## Finding a crystal with a chosen effective electron mass among crystals that contain gallium

Which of 12 crystals that contain gallium has an effective electron mass of 0.21 mₑ, within 0.01 mₑ? To answer this, the effective electron mass is calculated for one candidate at a time with LDA in GPAW 26.7.0. Each structure had first been relaxed with r2SCAN.

The table below gives the band gap of each candidate, taken from earlier calculations.

```
candidate,band gap (eV)
LuAl2GaO6 (R3),3.92
Mg2GaCuSe4 (I-42m),0.89
Al4Ga2As3P3 (Pm),1.20
Al3Ga3SbAs3P2 (Cm),0.68
ScAlGa2O6 (R3),3.61
Al2GaCd3As3Se3 (Cm),0.59
GaInF6 (R-3),4.38
Ga3InTe2S4 (Cm),1.70
AlGaCdTe4 (I-4),1.38
Sc2GaInSe6 (R3),0.90
GaBP2 (R3m),0.40
AlGa2InP4 (Amm2),1.19
```

Among crystals that contain gallium, a larger band gap has mostly gone with a larger effective electron mass in earlier results, and the choice of candidates is guided by this.

The first candidate is ScAlGa2O6, with an effective electron mass of 0.37 mₑ. The result is above the target, which points to a crystal with a smaller band gap. Ga3InTe2S4, whose band gap is 1.70 eV, gives 0.21 mₑ. The crystal sought has therefore been found, after two runs.